**Search for a target density among crystals that contain zirconium**

Among 16 crystals that contain zirconium, a crystal with a density of 5.011 g/cm³, within 0.200 g/cm³, was sought by calculating the density of one candidate after another with SevenNet-l3i5 in SevenNet 0.13.0. Each candidate's mean atomic mass, which is known in advance, appears in the following table.

| candidate | structure | mean atomic mass (u) |
|---|---|---|
| Zr4Ni3P8 | P-4m2 | 52.6 |
| Ba4Zr3HfO12 | Im-3m | 59.7 |
| ZrTaC | P3m1 | 94.7 |
| ZrAl6W | C2/m | 54.6 |
| ZrMnIrGe | F-43m | 102.8 |
| ZrNb3C2N2 | P-3m1 | 52.7 |
| ZrHf3Si8 | C222 | 70.9 |
| Zr6HfTiN8 | P2/m | 55.4 |
| Zr2TiAl | R-3m | 64.3 |
| Sr3Zr2NbO9 | P-3m1 | 45.5 |
| ZrSiO4 | P2 | 30.6 |
| ZrSiN2F2 | Fdd2 | 30.9 |
| ZrTiSn2O6 | P4/mmm | 47.3 |
| BaSr2Zr2Nb2O12 | R3m | 45.9 |
| CaZrHfPbO6 | F-43m | 61.3 |
| Zr3Al3C5 | P6_3/mmc | 37.7 |

For crystals that contain zirconium, earlier calculations indicate that the density is mostly higher where the mean atomic mass is higher. The search made use of this.

The search begins with CaZrHfPbO6, which gives 7.068 g/cm³.

Too high a value calls for a lower mean atomic mass, so Sr3Zr2NbO9, with 45.5 u, follows and gives 5.239 g/cm³.

The value being too high, the search turns to Zr3Al3C5, which has a lower mean atomic mass (37.7 u). Its calculated value is 5.072 g/cm³.

This crystal is therefore the one that was sought, and the search ended there.